Finding the pressure at which Ga8Se7S (P3m1) reaches a target volume per atom

At what pressure is the volume per atom of Ga8Se7S (P3m1) equal to 23.131 Å³, within 0.050 Å³? We answer with PBE+D3(BJ) runs in GPAW 26.7.0. Only the settings 0, 0.5, 1 and 1.5 GPa can be used for runs.

A first run at 0 GPa yields 24.181 Å³. Because pressure lowers the volume per atom, a result that is too high calls for 1 GPa next. It gives 23.457 Å³. By a straight line through the last two runs, the target lies at about 1.45 GPa. Running 1.5 GPa, the closest available, yields 23.163 Å³. The result meets the target 23.131 Å³ within the tolerance, so no further run is needed.